Using PBEsol in VASP, I searched for the share of Pb replaced by Ba at which PbF2 (fluorite) has a mean nearest-neighbour distance of 2.566 Å, with a tolerance of 0.005 Å. It should be said that runs could only be carried out at 0, 25, 50, 75 and 100 %, and no intermediate settings were considered.

The search began with a run at 100 %, giving 2.655 Å. The first run used the setting at one end of the available range, and the value it gave was too high. This meant that only the settings on one side of it were left to try, so the next run used 75 %, which gave 2.599 Å.

A linear estimate based on the last two runs gives about 60 %. The nearest available setting is 50 %, and there the result is 2.583 Å. A straight line through the last two runs reaches the target at about 23 %. The nearest available setting is 25 %, which gives 2.567 Å. This is within the tolerance, so the search ended here.

All the calculations mentioned so far are collected in the table below, in chronological order.

```json
[
  {"share replaced (%)": 100, "mean nearest-neighbour distance (Å)": 2.655},
  {"share replaced (%)": 75, "mean nearest-neighbour distance (Å)": 2.599},
  {"share replaced (%)": 50, "mean nearest-neighbour distance (Å)": 2.583},
  {"share replaced (%)": 25, "mean nearest-neighbour distance (Å)": 2.567}
]
```